The question was which of 12 crystals of space group I4/mmm had a mean nearest-neighbour distance of 3.0123 Å, within 0.0300 Å. The mean nearest-neighbour distance was calculated for one candidate at a time with MACE-MPA-0 in MACE.

Below, the already known mean atomic mass is listed for every candidate.

| candidate | mean atomic mass (u) |
|---|---|
| PdBi2 | 174.8 |
| Hf2TiN3 | 74.5 |
| AlCu5Au2 | 92.3 |
| GaRu3 | 93.2 |
| Ni3Cu4 | 61.5 |
| Nb3Au4 | 152.4 |
| Sr2HfO4 | 59.7 |
| NiSi2 | 38.3 |
| Sc2MnS4Cl2 | 38.2 |
| HfSi2 | 78.2 |
| Ba4ZrHfTi2O12 | 55.3 |
| Sn3Te2S | 107.2 |

The search was guided by a trend seen earlier for crystals of space group I4/mmm: where the mean atomic mass was higher, the mean nearest-neighbour distance was mostly larger as well.

Sr2HfO4 was calculated first. Its mean nearest-neighbour distance was 2.1746 Å. Since the value fell short of the target, the next candidate was PdBi2, with a higher mean atomic mass of 174.8 u. Its result was 2.9992 Å. With this result the crystal sought was found, and no further candidates were calculated.